The question is which of 9 crystals of space group P3m1 reaches a Debye temperature of 409 K, with a tolerance of 10 K. Candidates are calculated individually with SevenNet-0 in SevenNet.

Known values of mean atomic mass for all candidates are listed here.

| candidate | mean atomic mass (u) |
|---|---|
| CrMoN2 | 44 |
| Fe2Co5Ni3 | 58 |
| YAlN2 | 36 |
| Hg4TeSe3 | 146 |
| HfTa2CN2 | 97 |
| In3SbAsN | 93 |
| MnCo9PdPt | 74 |
| Hf2TiCN2 | 74 |
| FeCo4Ni | 58 |

The candidates are crystals of space group P3m1. For such crystals of space group P3m1, earlier results link a higher mean atomic mass with a lower Debye temperature in most cases. The choice relies on this link.

The first candidate is MnCo9PdPt, with a Debye temperature of 323 K. Below target. Next is Fe2Co5Ni3, chosen for its lower mean atomic mass (58 u), with the result 410 K. The result matches the target of 409 K within the tolerance, so this crystal is the one sought.